The question is this. At what thickness of a hydrogen-capped film with (10-10) faces does the ionisation energy of Ge (P6_3/mmc) reach 4.479 eV, within 0.030 eV? We answer it with r2SCAN+D3(BJ) calculations in the unnamed plane-wave code. The calculations used structures already relaxed with a different method, r2SCAN. Calculations can be run at 3.5, 6.9, 10.4 and 13.9 Å, and at no other setting.

We start at 13.9 Å. The result is 4.388 eV.

Starting at an extreme setting gave a value that was too low. Only one direction is now open. The next run uses 10.4 Å and returns 4.471 eV. This meets the target of 4.479 eV. We stop here.